# Selecting among crystals of space group P3m1 that contain iodine by formation energy

This search covered 12 crystals of space group P3m1 that contain iodine and sought a formation energy of -0.47 eV/atom, within 0.05 eV/atom. Each candidate was calculated individually with LDA using CP2K. Earlier calculations had provided the volume per atom for every candidate, as summarised in the following table.

```
candidate  volume per atom (Å³)
NaInI4                   33.396
Zn2AsI                   26.073
PTeI                     28.396
Bi4IN                    27.672
SbTeI                    34.462
Sb4IN                    25.369
AsTeI                    30.460
CdPbI4                   36.516
AgSbI4                   32.650
Zn2SbI                   29.602
Cd2AsI                   31.950
Co2IN                    14.253
```

Among crystals of space group P3m1 that contain iodine, a larger volume per atom had mostly gone with a lower formation energy in earlier results, and this was used to select the next candidate.

The search started with Cd2AsI and obtained -0.31 eV/atom. As the result was too high, NaInI4 followed, with a larger volume per atom of 33.396 Å³. It gave -0.95 eV/atom. The last two results, joined by a straight line, pointed to a volume per atom of about 32.312 Å³. Among those left, AgSbI4 was closest at 32.650 Å³, and it gave -0.48 eV/atom. The result met the target of -0.47 eV/atom within the tolerance, and this crystal was taken as the one sought.